At which biaxial strain in the (001) plane does the density of CrCoPt2O4 (C2/m) come to 11.26 g/cm³, within 0.01 g/cm³? This is determined below with PBEsol in VASP 6.6.1. The settings considered here are restricted to -1.5, -0.75, 0 and +0.75 %.

An initial run is made at 0 % and results in 11.19 g/cm³. It is known that stretching a crystal usually lowers its density. With the current value too low, the calculation was therefore repeated at -0.75 %, which yielded 11.26 g/cm³. The target is thus reached within the tolerance, and the search was completed after two runs.